We want the share of S replaced by Se at which Bi2S3 (R-3m) has a band gap of 1.216 eV, give or take 0.030 eV. I used PBE0@PBE in GPAW to find it. The crystal structures had been relaxed beforehand with PBE+D3(BJ), a different method from the one used here. The runs are limited to 0, 33.3, 66.7, 83.3 and 100 %.

The first run, at 0 %, gives 1.666 eV. My first run sat at the very end of the available settings. Its value came out too high. So the search can only move in one direction. I ran 33.3 % next. The result is 1.524 eV. The direction was right, the distance too short. The next run, at 66.7 %, gives 1.367 eV. The linear estimate from the last two runs is about 99 %. I used 100 %, the closest setting, and got 1.101 eV. Drawing a straight line through the last two points puts the target near 86 %. The nearest setting I can use is 83.3 %. It gives 1.226 eV. That is close enough to the target of 1.216 eV, and I stopped there.